### The hunt for a set maximum zone-centre phonon frequency without LO shift among crystals of space group P4/mmm

Calculations with BEEF-vdW in VASP are made one candidate at a time, to find which of 9 crystals of space group P4/mmm has a maximum zone-centre phonon frequency without LO shift of 393.82 cm⁻¹, within 9.00 cm⁻¹. Each candidate's bulk modulus has been calculated before, and the values are listed below.

```
candidate  bulk modulus (GPa)
BaYSe2F                  52.6
AlGaIr2                 215.8
Hf3Pd5                  151.1
Y2Sc2O                   68.4
TaRh                    232.9
In2Co                    81.1
TaPt                    237.9
TaPd                    197.7
In2Rh                    83.5
```

Previous results offer a hint for crystals of space group P4/mmm: where the bulk modulus is higher, the maximum zone-centre phonon frequency without LO shift is mostly lower.

1. A calculation for TaPt opens the search and yields 154.84 cm⁻¹.
2. To bring the value up, a crystal with a lower bulk modulus is chosen: BaYSe2F, at 52.6 GPa. It gives 391.46 cm⁻¹.

This is the crystal the search was looking for, found after two runs.